Tuning the density of HfO2 (P4_2/nmc) by strain along [001] under uniaxial stress

At which strain along [001] under uniaxial stress does the density of HfO2 (P4_2/nmc) reach 10.487 g/cm³, within 0.020 g/cm³? Calculations with PBE in VASP answer this. The runs are limited to -2, -1, 0, +1 and +2 %.

A run at 0 % comes first. It gives 10.396 g/cm³. So far the result is too low. Since stretching a crystal usually lowers its density, the next run uses -1 %. The result is 10.478 g/cm³. This falls within the tolerance of the target value, 10.487 g/cm³. The search ends after two runs.